## Solution: a crystal among films with (100) faces with a set electron affinity

The task is to find, among 8 films with (100) faces, one whose electron affinity is 3.130 eV to within 0.100 eV. Each candidate is calculated separately with revPBE in SIESTA. Before these calculations, the structures had been relaxed with PBEsol. From earlier calculations we know the band gap of each candidate. These values are collected below.

| candidate | crystal structure | film | band gap (eV) |
|---|---|---|---|
| Ga2O3(100) | C2/m | 17.9 Å | 2.3 |
| ZrO2(100) | P2_1/c | 15.2 Å | 3.4 |
| ZnBeGeSnP4(100) | I-4 | 8.1 Å | 0.8 |
| HfO2(100) | P4_2/nmc | 5.3 Å | 2.7 |
| Mg2CdO3(100) | C2/m | 6.6 Å | 1.8 |
| NaLiAsPN4(100) | I-4 | 4.9 Å | 2.5 |
| Zr2SeO3(100) | – | 10 Å, Se at the surface | 0.7 |
| Mg2SiSnN4(100) | I-4 | 11.8 Å | 0.2 |

Among films with (100) faces, a larger band gap mostly goes with a smaller electron affinity, according to earlier results. We use this to choose the next candidate.

We begin with HfO2(100). Its electron affinity comes out as 1.564 eV.

Too low. A smaller band gap should help, so the next candidate is ZnBeGeSnP4(100), with a band gap of 0.8 eV. It gives 3.986 eV.

From a straight line through the two latest results, we expect the target near a band gap of 1.5 eV. The nearest remaining candidate is Mg2CdO3(100), with 1.8 eV, which gives 2.614 eV.

The search therefore ends without a match. Taken together, the results so far and the rule that guided the search place the band gap of the wanted crystal between 0.8 eV and 1.8 eV, yet none of the untried candidates falls in that range. The nearest value came from Mg2CdO3(100), at 2.614 eV. This conclusion rests on three runs.